Using r2SCAN+D3(BJ) in VASP 6.6.1, we look for the biaxial strain in the (001) plane that brings the density of Pt4TeSe7 (Cm) to 9.577 g/cm³, within 0.020 g/cm³. What we have to work with is a fixed set of settings, namely -2.4, -1.6, -0.8 and 0 %.

Our opening run at 0 % yields 9.468 g/cm³.

What we have so far is too low. Physics helps here: stretching a crystal usually lowers its density. Following that, the next setting is −0.8 %, and it gives 9.575 g/cm³.

That is close enough, and with two runs made the search is finished.